Which pressure yields a minimum direct gap of 2.873 eV (within 0.006 eV) for Zn2SeS (P3m1)? We answer with GLLB-SC calculations in GPAW 26.7.0. A relaxation with PBEsol provides the crystal structures used here. Runs are possible at 0, 0.5, 1, 1.5 and 2 GPa, and at no other setting.

The first run, at 0 GPa, gives 2.746 eV. The run at the extreme setting returns a value below the target. This leaves settings on one side only, and the next candidate there is 1 GPa. It yields 2.812 eV. A linear estimate puts the target at about 1.92 GPa. The closest available setting is 2 GPa, which yields 2.874 eV. The result meets the target 2.873 eV within the tolerance, and we stop here after three runs.

The table lists every run described above, in the order in which we make them.

```
pressure (GPa)  minimum direct gap (eV)
0                                 2.746
1                                 2.812
2                                 2.874
```